**Pressure needed to reach a target lattice parameter a in ZnSnO2 (P4mm)**

At which pressure does the lattice parameter a of ZnSnO2 (P4mm) reach 3.851 Å, within 0.002 Å? This is answered here by calculations with PBE+D3(BJ) in GPAW. The runs were limited to 0, 1, 2 and 4 GPa, and any answer has to be chosen from among these settings.

We begin at 0 GPa, where the calculation gives 3.872 Å.
Because pressure usually shortens the lattice parameters, a result that is too high tells us which side to search on. The next run uses 2 GPa and gives 3.850 Å.
This is close enough to 3.851 Å to stop, after two runs in total.
Between the calculated points, an interpolation places exactly 3.851 Å at roughly 1.91 GPa.